# How the share of N replaced by C controls the lattice parameter a of ScN (rock salt)

Using PBE in the unnamed plane-wave code, we look for the share of N replaced by C that brings the lattice parameter a of ScN (rock salt) to 4.594 Å, within 0.009 Å. Now, runs can be done at 0, 25, 50, 75 and 100 %, but not at any other setting.

Beginning at 25 %, the result is 4.553 Å.

That's below the target. Since one run can't tell us the direction, we add a run at 75 %, which gives 4.639 Å.

The linear estimate from the last two runs is about 49 %. We take 50 %, as close as we can get, which gives 4.596 Å.

This lands close enough to 4.594 Å, so we are done after three runs.